The runs below search for the biaxial strain in the (001) plane that gives GaInP2 (P-4m2) an in-plane stress of 1.1 GPa, allowing 0.2 GPa either way. They were done with PBEsol in VASP. The data set contains runs for -2, -1, +1 and +2 %, and for no other settings.

The first run, at −2 %, gives −2.3 GPa. So far the value is too low. It is known that more stretching needs more tensile stress. This points to −1 % as the next setting, and the run there gives −1.1 GPa. The last two runs define a straight line that meets the target at about +0.8 %. The nearest setting available is +1 %, where the calculation gives 1.1 GPa. That lies close enough to the target of 1.1 GPa, so no further runs are needed.